Which of 9 crystals that contain bismuth has an elastic constant C13 of 68.2 GPa, within 2.0 GPa? The elastic constant C13 is calculated for one candidate at a time with PET-OMAD-S in UPET.

Earlier calculations provide the volume per atom for every candidate, as shown in the following table.

| candidate | structure | volume per atom (Å³) |
|---|---|---|
| Ca2Bi | I4/mmm | 32.01 |
| CaMg2BiP | P3m1 | 25.10 |
| CdSnBiAs | R3m | 32.22 |
| InBiS2 | P3m1 | 37.15 |
| HfAlTlBi2 | P-4m2 | 30.96 |
| In3Au2Bi | R3m | 24.67 |
| AlGaBi2 | P4/mmm | 24.82 |
| Ca4Bi2O | I4/mmm | 25.71 |
| LuScPt2Bi2 | R3m | 23.07 |

Previous results for crystals that contain bismuth point to a common trend, in which candidates with a larger volume per atom mostly have a lower elastic constant C13. This trend is used to pick the next candidate.

Starting with In3Au2Bi, the calculated elastic constant C13 is 58.3 GPa.

The result is below the target. The search therefore moves to a crystal with a smaller volume per atom, LuScPt2Bi2 (23.07 Å³), which gives 67.7 GPa.

This crystal is the one that was looked for, so the search ends here.